This section finds the pressure at which the mean nearest-neighbour distance of ZnNiCu2 (P4/mmm) comes to 2.505 Å, within 0.001 Å, using calculations with PBEsol in VASP. Calculations are available only at 0, 1.5, 3, 4.5 and 6 GPa.

The calculation at 4.5 GPa, the first in the series, gives 2.484 Å. So far the value is too low. It is known that pressure usually brings the atoms closer together, and this points to 1.5 GPa as the next setting. The calculation there gives 2.498 Å.

By a linear estimate from the last two runs, the target lies at about 0.0 GPa. The closest setting that can be used is 0 GPa, and it gives 2.505 Å. That is close enough to the target of 2.505 Å, and the search stops here.